The question addressed here is what biaxial strain in the (100) plane gives Zr2HfN3 (Immm) a mean nearest-neighbour distance of 2.2771 Å, within 0.0005 Å. It is answered by a sequence of PET-OMat-S calculations in UPET 0.3.1. Calculations are available only at the following settings: -1, 0, +1 and +2 %.

The first run, at 0 %, gives 2.2668 Å. So far the result is too low. It is known that stretching a crystal usually moves its atoms apart. The search therefore moves to +1 %, which yields 2.2755 Å. The last step moved the value in the right direction but not far enough, so the next run is made further on, at +2 %. It gives 2.2781 Å. Although the target of 2.2771 Å lies between the results for +1 % and +2 %, two adjacent settings, neither result is within the tolerance, and no further setting remains. Of the two, +2 % is closer, with 2.2781 Å. A linear estimate places the target at about +1.6 %.